The aim is to find the biaxial strain in the (001) plane that brings the volume per atom of Ni3Te2 (P2_1/m) to 17.46 Å³, to within 0.02 Å³. Each run is a calculation with PET-MAD-S 1.6 in UPET. Calculations are available only at -0.5, 0, +0.5 and +1 %.

A first run at 0 % yields 17.24 Å³. The value found up to this point is too low. Stretching a crystal usually gives it more volume, so the search moves to +0.5 %, where the result is 17.34 Å³.

By a linear estimate from the last two runs, the target lies at about +1.10 %. The closest setting that can be used is +1 %, and it gives 17.45 Å³. That is close enough to the target of 17.46 Å³, and the search stops here.